Among 11 crystals that contain indium, which one has a formation energy of −0.35 eV/atom to within 0.03 eV/atom? We calculate the formation energy with r2SCAN in VASP 6.6.1, taking one candidate at a time. As a starting point, earlier calculations supply the mean nearest-neighbour distance of each candidate, summarised below.

| candidate | structure | mean nearest-neighbour distance (Å) |
|---|---|---|
| In4CuAgAs2Te4 | C222 | 2.64 |
| Ga2In4As3P3 | P1 | 2.46 |
| AlGa2InSb4 | Cm | 2.68 |
| ScInGeO | R-3m | 2.34 |
| Al2InBi2As | Cm | 2.60 |
| LiIn3Sb2Te2 | P-4m2 | 2.80 |
| Al2In4Sb3As3 | C2 | 2.59 |
| Al2Ga2InAs5 | R3m | 2.47 |
| In2BiSb | P-4m2 | 2.87 |
| InAu3Bi2 | I4/mmm | 2.85 |
| YSc3In4N8 | P3m1 | 2.14 |

Among crystals that contain indium, a larger mean nearest-neighbour distance mostly goes with a higher formation energy, as earlier results show. This tells us which candidates to try first. The search opens with AlGa2InSb4, which gives −0.23 eV/atom. The result lies above the target, and we therefore turn to a crystal with a smaller mean nearest-neighbour distance: Al2In4Sb3As3, whose mean nearest-neighbour distance is 2.59 Å. It gives −0.34 eV/atom. Since the result falls within the tolerance, the search ends with this crystal.